This section looks for the biaxial strain in the (001) plane at which the mean nearest-neighbour distance of Sn2Pb2TeSeS2 (Pmm2) comes to 2.921 Å (to within 0.002 Å). The calculations use PBE in VASP 6.6.1. Calculations can be run only at the following settings: 0, +1, +2 and +3 %.

The first run, at +3 %, gives 2.933 Å.

As things stand the result is too high. We know that stretching a crystal usually moves its atoms apart, and this points towards +2 %. That setting gives 2.921 Å.

Since this is close enough to 2.921 Å, the search ends at this point.